Calculations with r2SCAN in the unnamed code are carried out at several values of the pressure until the mean nearest-neighbour distance of TiTaSi2 (Pm) lies within 0.0010 Å of 2.5610 Å. The available runs are limited to the settings 0, 2.5, 5 and 7.5 GPa.

The initial run is made at 0 GPa and gives 2.5710 Å.

The last value was too high, and pressure usually brings the atoms closer together. Accordingly, 5 GPa is tried next and yields 2.5515 Å.

Drawing a straight line through the two latest results gives roughly 2.6 GPa. The run is made at 2.5 GPa, the nearest available, and returns 2.5608 Å.

The result meets the target within the tolerance, and the search stops here, after three runs.